This report tracks a search: we vary the biaxial strain in the (0001) plane for Si4PbC5 (R3m) until its density reaches 5.212 g/cm³ within 0.010 g/cm³, calculating with GFN1-xTB in tblite. We restrict the search to -1.2, 0, +1.2 and +2.4 %, since the setup allows runs at these settings only.

The first run, at 0 %, gives 5.109 g/cm³.

The current value is too low, and stretching a crystal usually lowers its density. The next run therefore uses -1.2 % and returns 5.210 g/cm³.

That meets the tolerance, and the search for 5.212 g/cm³ ends here.